The aim was to find which of 11 films with (100) faces that contain tellurium had a band gap of 0.73 eV, within 0.08 eV. The band gap was calculated with r2SCAN in VASP, one candidate at a time.

Earlier calculations had already given the mean nearest-neighbour distance of every candidate. These values were as follows.

| candidate | crystal structure | film | mean nearest-neighbour distance (Å) |
|---|---|---|---|
| ZnCdTe2(100) | Pmn2_1 | 9.0 Å | 2.6518 |
| SnPbTeSe(100) | P4/nmm | 6.6 Å | 2.8075 |
| GaIn3Te2Se2(100) | C2 | 4.1 Å | 2.6621 |
| Hg3Te2Se(100) | I-4m2 | 4.5 Å | 2.6907 |
| Na2TeO3(100) | Pma2 | 5.3 Å | 2.0767 |
| GaTlTe2(100) | I4/mcm | 4.2 Å | 2.8543 |
| MgHg2Te3(100) | I-4m2 | 9.2 Å | 2.7734 |
| Cd5TeSe2S2(100) | I-4m2 | 6.5 Å | 2.5802 |
| Sc2GeTe4(100) | I-4m2 | 8.8 Å | 2.7999 |
| SnPbTeS(100) | Pmmn | 8.7 Å | 2.7378 |
| Cd2TeSe(100) | Pmn2_1 | 4.4 Å | 2.6331 |

The choice of candidates followed earlier results for films with (100) faces that contain tellurium, in which a larger mean nearest-neighbour distance mostly came with a smaller band gap.

First, SnPbTeSe(100) was calculated, giving 0.41 eV. The result fell short of the target, and SnPbTeS(100), whose mean nearest-neighbour distance was 2.7378 Å, was chosen for its smaller mean nearest-neighbour distance. It gave 0.67 eV. This was the crystal that had been looked for, and the search ended.